Finding the pressure at which WS2 (P6_3/mmc) has the wanted lattice thermal conductivity at 300 K

Using rev-vdW-DF2 in Quantum ESPRESSO 7.5, we search for the pressure that brings the lattice thermal conductivity at 300 K of WS2 (P6_3/mmc) to 128 W/(m K), accepting any result within 1 W/(m K). We can run the calculation at 0, 2, 4 and 6 GPa, but not at settings between these values.

Our first calculation was done at 0 GPa. It gives 121 W/(m K). The first run already used the setting at the end of the range, and its value came out too low. Only settings on one side remain, so the next run used 2 GPa, which gave 124 W/(m K).

From a linear estimate through the last two points, the target lies near 4.7 GPa. We ran the closest available setting, 4 GPa, and obtained 128 W/(m K). This lies close enough to the target value of 128 W/(m K), so no further runs are needed.